## Thallium-doped crystals screened for a given change in volume per atom

The task was to find which of 10 thallium-doped crystals had a change in volume per atom of 1.4 %, within 0.1 %. The change in volume per atom was calculated with PET-OMat-S in UPET 0.3.1 for one candidate at a time.

Earlier calculations had given the distance to the site's neighbours for every candidate. The values were as follows.

```
candidate	crystal structure	defect	mean distance to neighbours (Å)
BaSnO3	cubic perovskite	Tl-doped, cell of 40 atoms	3.02
Zn3Cd2S5	R3m	Tl-doped, cell of 30 atoms	2.67
CsRbSb2O6	Fm-3m	Tl-doped, cell of 40 atoms	2.84
Nb2FePtSn2	I-42d	Tl-doped, cell of 24 atoms	2.92
GeSn2Te2Se	P3m1	Tl-doped, cell of 24 atoms	3.16
InAg2BSe4	I-4	Tl-doped, cell of 32 atoms	2.73
MgGa2SnAs4	I-42m	Tl-doped, cell of 32 atoms	2.71
SrNb2PbO6	Fm-3m	Tl-doped, cell of 40 atoms	2.96
KNa3Al2In2	P-4m2	Tl-doped, cell of 32 atoms	3.27
VInCd2As4	I-4	Tl-doped, cell of 32 atoms	2.77
```

We used a trend seen in earlier results for thallium-doped crystals: a larger distance to the site's neighbours mostly went with a smaller change in volume per atom.

Tl-doped BaSnO3 was taken first, and its change in volume per atom came out at -0.4 %.

With the result too low, we chose Tl-doped Zn3Cd2S5, whose distance to the site's neighbours of 2.67 Å was smaller. Its calculation gave 1.4 %.

With this result close enough to 1.4 %, the search among the crystals was complete.